Among 14 sheets that contain nitrogen, a crystal with a band gap of 3.475 eV (tolerance 0.100 eV) was sought. Each candidate was calculated in turn with r2SCAN in the unnamed plane-wave code. Earlier calculations had given the following values of mean nearest-neighbour distance for the candidates.

| candidate | mean nearest-neighbour distance (Å) |
|---|---|
| Ga3AlN4 | 1.814 |
| Sn2BrN | 2.368 |
| BN | 1.443 |
| AlN | 1.792 |
| Zr4BrN4Cl3 | 2.314 |
| GaN | 1.837 |
| Ge2BrN | 2.153 |
| GaAl3N4 | 1.798 |
| Zr4IN4Cl3 | 2.333 |
| GaAlN2 | 1.803 |
| Sn2PNCl2 | 2.229 |
| Pb2BrN | 2.446 |
| Zr8IBrN8Cl6 | 2.323 |
| VBiBr2N2 | 2.202 |

For sheets that contain nitrogen, earlier results indicated that the band gap was mostly smaller where the mean nearest-neighbour distance was larger. The search made use of this.

1. A first calculation for GaN returned 2.750 eV.
2. To bring the value up, a smaller mean nearest-neighbour distance was needed. AlN, at 1.792 Å, was calculated and returned 3.462 eV.

This crystal satisfied the criterion, and the search was closed.